Crystals that contain scandium screened for band gap

Which of 12 crystals that contain scandium has a band gap of 3.852 eV, within 0.100 eV? The band gap is calculated with PBEsol in the unnamed plane-wave code, one candidate at a time.

The volume per atom of every candidate has been calculated before. These values appear in the table.

| candidate | volume per atom (Å³) |
|---|---|
| ScZrN2 (R-3m) | 11.46 |
| KLaScTaO6 (P4mm) | 13.11 |
| ScGaN2 (P3m1) | 12.74 |
| Li2ScGaO4 (C2/m) | 9.45 |
| Sc2InCu3O6 (C2/m) | 12.93 |
| LuScAl2O6 (I-42m) | 9.55 |
| Sc2In4O9 (Cm) | 11.82 |
| ScAl3Ga4O12 (P1) | 10.42 |
| La3ScN (Pm-3m) | 26.33 |
| YSc2In2N5 (Cm) | 12.37 |
| Sc3GaO (Pm-3m) | 15.92 |
| LaYSc2O6 (P4/mmm) | 12.75 |

Earlier work on crystals that contain scandium links volume per atom to band gap. A larger volume per atom mostly comes with a smaller band gap. The choice of candidates follows this.

For the first candidate, YSc2In2N5, the band gap is 1.400 eV.

Below target. We move to a smaller volume per atom and calculate Li2ScGaO4, at 9.45 Å³. This gives 3.830 eV.

Its result meets the target of 3.852 eV. This crystal is the answer.